Using HSE06@PBE in GPAW, I looked for the biaxial strain in the (11-20) plane that brings the minimum direct gap of Zn3SeS2 (P3m1) to 2.289 eV, to within 0.020 eV. These values were computed on structures that had already been relaxed with PBE. Keep in mind that we can run it at -2.4, -1.2, 0, +1.2 and +2.4 %, and at no other setting.

The first run was at 0 %, with a result of 2.445 eV. This is above the target, but a single run doesn't show which way to move. A second run at +1.2 % gave 2.277 eV. This result is close enough to 2.289 eV, so no further runs are needed. The search took two runs in total. Interpolating between the runs, exactly 2.289 eV would be reached at about +1.11 %.